# Locating the biaxial strain in the (0001) plane that gives Al3Cu2 (P-3m1) a chosen strain normal to the plane

The aim is to find the biaxial strain in the (0001) plane at which the strain normal to the plane of Al3Cu2 (P-3m1) reaches -0.35 %, to within 0.05 %. Calculations with r2SCAN in the unnamed code are used for this. Only the following settings can be calculated: -1.6, -0.8, +0.8 and +1.6 %.

The search starts at +0.8 %, which gives -0.26 %. +1.6 % is chosen next because the value is too high and a crystal that is stretched in a plane usually gets thinner across it. It gives -0.50 %. Neither +0.8 % nor +1.6 %, adjacent among the available settings, lands within the tolerance of the target value, though -0.35 % lies between their results. Closest: +0.8 %, giving -0.26 %. Interpolating linearly gives roughly +1.10 %.